### Searching among crystals of space group P4/mmm for a crystal with a chosen formation energy

Calculations at the r2SCAN level in the unnamed code are used here to find, one by one, which of 14 crystals of space group P4/mmm has a formation energy of −3.6549 eV/atom, within 0.1000 eV/atom. The table gives the known mean atomic mass of every candidate.

\begin{tabular}{lr}
\hline
candidate & mean atomic mass (u) \\
\hline
ZrHfSiGe & 93 \\
Ga5Sb4As & 91 \\
In6Pt & 126 \\
Ta3Co2Cu & 121 \\
La2ScAlO6 & 45 \\
MgZn3O4 & 36 \\
TaRhRu2 & 122 \\
GaInAg2 & 100 \\
AlCuPd2 & 76 \\
Mg2TaPt3 & 136 \\
HfTiPC & 67 \\
WMo3 & 118 \\
Cs2AuPBr6 & 97 \\
Ba2HfTiO6 & 60 \\
\hline
\end{tabular}

In earlier results for crystals of space group P4/mmm, mean atomic mass and formation energy mostly rise together: a higher mean atomic mass goes with a higher formation energy. This guides the choice.

The search begins with HfTiPC, which gives −0.7977 eV/atom.

Too high. Next is La2ScAlO6, whose mean atomic mass of 45 u is lower, with a result of −3.6180 eV/atom.

The search is complete after two runs, since this crystal meets the target.